The biaxial strain in the (001) plane is varied for VW2 (Fmmm). The aim is a density of 14.800 g/cm³, with a tolerance of 0.030 g/cm³. VASP computes each run with RPBE. Only the following settings can be computed: -1.6, -0.8, 0, +0.8 and +1.6 %.

A run at 0 % comes first. It returns 14.938 g/cm³.

The value so far is too high. We know that stretching a crystal usually lowers its density. The next setting is therefore +1.6 %. It gives 14.680 g/cm³.

A linear estimate puts the target at about +0.86 %. The closest setting we can use is +0.8 %. This yields 14.809 g/cm³.

This is close enough. The search is complete after three runs.